Strain along [100] under uniaxial stress required for a target transverse strain in VNi2 (Immm)

The task is to find the strain along [100] under uniaxial stress at which the transverse strain of VNi2 (Immm) reaches -0.6 %, within 0.1 %. This is determined by calculations with r2SCAN in the unnamed code. Permitted settings for the runs: -2, -1, +1 and +2 %.

A first calculation at -2 % yields 0.6 %. So far the value is too high. It is known that a crystal that is stretched in one direction usually shrinks across it. The next setting is therefore -1 %, which gives 0.3 %. A straight line through the last two points meets the target at about +2.0 %, so the next run is at +2 %, the nearest available setting. It gives -0.7 %. The result is within the tolerance, so no further runs are needed. Total: three runs.